Finding the pressure that gives AuCl3 (P2_1/c) a chosen density

The target is a density of 5.3 g/cm³ for AuCl3 (P2_1/c), with a tolerance of 0.1 g/cm³. Runs with MACE-MPA-0+D3(BJ) in MACE are made at different values of the pressure until it is met. The accessible settings are limited to 0, 2, 4 and 8 GPa.

The search begins at 8 GPa, which yields 6.2 g/cm³. The value so far is too high. It is known that pressure raises the density. The next run therefore uses 4 GPa, which gives 5.7 g/cm³. Fitting a straight line through the last two runs suggests about 0.8 GPa. At 0 GPa, the nearest available setting, the value is 4.7 g/cm³. Drawing a straight line through the two latest points places the target near 2.4 GPa. The run is made at 2 GPa, the nearest available setting, and gives 5.3 g/cm³. This result is within the tolerance. No further run is needed.